Which of 13 crystals that contain bismuth has a formation energy of -0.7496 eV/atom, within 0.0800 eV/atom, is settled here by calculating the candidates one after another with PBE in the unnamed plane-wave code. The table below lists the volume per atom of each candidate, taken from earlier calculations.

\begin{tabular}{lr}
\hline
candidate & volume per atom (Å³) \\
\hline
FeMoBiP (Pm) & 17.02 \\
YbBiSb (Amm2) & 28.84 \\
ScBiO3 (R3c) & 14.10 \\
NiSnBi2O6 (Cm) & 14.29 \\
Nb3Bi (Pm-3n) & 19.39 \\
Eu2MnCrBi4 (Imm2) & 28.07 \\
Ba3BiN (P6\_3/mmc) & 34.87 \\
RhBiSO2 (P4mm) & 16.47 \\
Sr2MgBiO6 (Fm-3m) & 14.09 \\
Ca3BiP (P-6m2) & 36.79 \\
CuBiO2 (P4mm) & 15.14 \\
ZnSnBi2O6 (Cm) & 15.01 \\
Ge2BiSbTe5 (Cm) & 33.05 \\
\hline
\end{tabular}

Within crystals that contain bismuth, earlier results show that the formation energy is mostly higher where the volume per atom is larger. This tendency guides the selection.

First, FeMoBiP is calculated, giving a formation energy of 0.0446 eV/atom. Too high a result points to a smaller volume per atom, and Sr2MgBiO6, at 14.09 Å³, is calculated next, yielding -1.9229 eV/atom. The last two results, joined by a straight line, point to a volume per atom of about 15.84 Å³. With 16.47 Å³, RhBiSO2 comes closest of the remaining candidates. Its result is -0.6176 eV/atom. According to a linear estimate from the last two results, the target lies at a volume per atom of about 16.23 Å³. Among those left, CuBiO2 is nearest (15.14 Å³) and gives -0.6792 eV/atom. The tolerance is satisfied, which identifies this crystal as the one the search was looking for.